Dependence of the density of W3MoS8 (P-6m2) on biaxial strain in the (0001) plane

The biaxial strain in the (0001) plane at which the density of W3MoS8 (P-6m2) reaches 6.90 g/cm³, within 0.01 g/cm³, is determined from CHGNet 0.3.0+D3(BJ) calculations performed with the chgnet package. Only the settings 0, +0.75, +1.5 and +2.25 % were accessible to the calculations.

At 0 %, a value of 7.07 g/cm³ is obtained. +0.75 % was tried next, because the value so far was too high and stretching a crystal usually lowers its density. It gave 7.02 g/cm³.

From a straight line through the two most recent results, the target is expected at about +2.55 %. At +2.25 %, the nearest available setting, 6.90 g/cm³ is obtained. The result falls within the tolerance, and the search was terminated at this point.

The calculations described above are collected below, ordered as they were performed.

```
strain (%)  density (g/cm³)
0                      7.07
0.75                   7.02
2.25                   6.90
```